Using HSE06@PBE in GPAW, we look for the biaxial strain in the (001) plane that brings the minimum direct gap of Ge2PNO (Cc) to 3.15 eV, within 0.01 eV. The crystal structures were relaxed beforehand with PBEsol, a different method from the one used for these calculations. You may choose only among 0, +1.2, +2.4 and +3.6 %, since no other settings can be run.

We start at 0 %. This gives 3.44 eV. The first run used a setting at one end of the range, and its value came out too high. Only settings on one side remain, so the next run uses +2.4 %. It gives 3.26 eV.

Following a straight line through the last two points, the target should lie near +3.9 %. So the next run is at +3.6 %, the closest setting, and gives 3.15 eV. This meets the tolerance, and the search finishes.